Finding the share of Ga replaced by Al that gives GaAs (zinc blende) the wanted maximum zone-centre vibration frequency

We want to find the share of Ga replaced by Al at which GaAs (zinc blende) has a maximum zone-centre vibration frequency of 266.1 cm⁻¹, within 6.0 cm⁻¹. The runs are done with PBEsol in the unnamed plane-wave code. Keep in mind that calculations are available only at 0, 25, 50, 75 and 100 %, so the answer has to be one of these settings.

The calculation at 50 % comes out at 367.2 cm⁻¹.

Since the result lies above the target and a single run shows no trend, we add a run at 0 %. It gives 262.6 cm⁻¹.

That is within the tolerance, which ends the search after two runs.